To find the biaxial strain in the (0001) plane at which Hf3Se5S (R3) has a volume per atom of 24.231 Å³ (within 0.040 Å³), I did a series of rev-vdW-DF2 runs with VASP 6.6.1. Bear in mind that the only settings available for runs are -1, -0.5, 0, +0.5 and +1 %.

A first calculation at +1 % came out at 24.785 Å³. Because stretching a crystal usually gives it more volume, a value that is too high tells you which side of the range to search. I therefore went to 0 % and got 24.403 Å³. A straight line through the last two runs reaches the target at about -0.45 %. The nearest available setting is -0.5 %, which gave 24.211 Å³. That falls within the tolerance, so no further runs were needed.